## Looking among crystals of space group P-31m for one with the wanted Debye temperature

Which of these 10 crystals of space group P-31m has a Debye temperature of 482 K, within 10 K? To find out, I calculate the Debye temperature for one candidate at a time with r2SCAN in the unnamed code.

Earlier calculations give the volume per atom for every candidate, as follows:

```json
[
  {"candidate": "Mn2ZnO6", "volume per atom (Å³)": 9.6},
  {"candidate": "Mo2N", "volume per atom (Å³)": 12.2},
  {"candidate": "Mn2FeP6C6", "volume per atom (Å³)": 16.7},
  {"candidate": "Mn2FeC6N6", "volume per atom (Å³)": 13.3},
  {"candidate": "Ni2Ir7", "volume per atom (Å³)": 13.5},
  {"candidate": "Mn2N", "volume per atom (Å³)": 10.0},
  {"candidate": "Ni2Rh7", "volume per atom (Å³)": 13.2},
  {"candidate": "Cr2N", "volume per atom (Å³)": 9.5},
  {"candidate": "W2N", "volume per atom (Å³)": 12.3},
  {"candidate": "BaNb2O6", "volume per atom (Å³)": 15.6}
]
```

Among crystals of space group P-31m, a larger volume per atom has mostly gone with a lower Debye temperature in earlier results. That helped decide which candidate to try.

The first calculation, for BaNb2O6, gave 358 K. That is too low, so the next candidate has a smaller volume per atom: Ni2Rh7, with 13.2 Å³. It gave 475 K. That matches the target of 482 K within the tolerance, so this is the crystal I was looking for. It took two runs to find it.